For In (bcc), we search for the share of In replaced by Ta that brings the lattice parameter a to 3.32 Å, allowing a deviation of 0.01 Å. All runs use r2SCAN in the unnamed code. Only the following settings are available for runs: 0, 37.5, 50, 87.5 and 100 %.

A first calculation at 100 % yields 3.30 Å.

An initial calculation at the limit of the range gave a value below the target. Only settings in one direction are therefore left, and 50 % follows with 3.38 Å.

Drawing a straight line through the last two results, we expect the target near 88 %. We run at 87.5 %, the closest setting available, and obtain 3.32 Å.

Since this is within the tolerance, the search is finished after three runs.